## Search among crystals of space group Cm that contain germanium for a crystal with a specified Debye temperature

Among 12 crystals of space group Cm that contain germanium, the aim was to find one with a Debye temperature of 418.1 K within 10.0 K. The Debye temperature was calculated for one candidate at a time with MACE-MPA-0 in MACE 0.3.16.

For all candidates, the mean atomic mass had been determined previously. The values are listed below.

| candidate | mean atomic mass (u) |
|---|---|
| Si7Ge5 | 46.65 |
| Sc2HfGeO7 | 41.18 |
| Si11Ge | 31.80 |
| Si4Ge3Sn2C | 57.97 |
| GeB4 | 23.17 |
| GeSn3C2 | 75.46 |
| Si7Ge3SnC5 | 37.08 |
| Zr4Si5Ge3 | 60.27 |
| PtIr7SiGe7 | 129.82 |
| SiGe2C3 | 34.90 |
| Y2SiGeO7 | 35.50 |
| Ge2Sn2TeSe3 | 93.40 |

Among crystals of space group Cm that contain germanium, earlier results showed that the Debye temperature was mostly lower where the mean atomic mass was higher, and candidates were chosen accordingly.

The initial candidate, Y2SiGeO7, gave a Debye temperature of 478.3 K. The result was too high, so a crystal with a higher mean atomic mass was chosen next: Si7Ge5, with a mean atomic mass of 46.65 u. It gave 417.9 K. With this result, the crystal that was looked for had been found.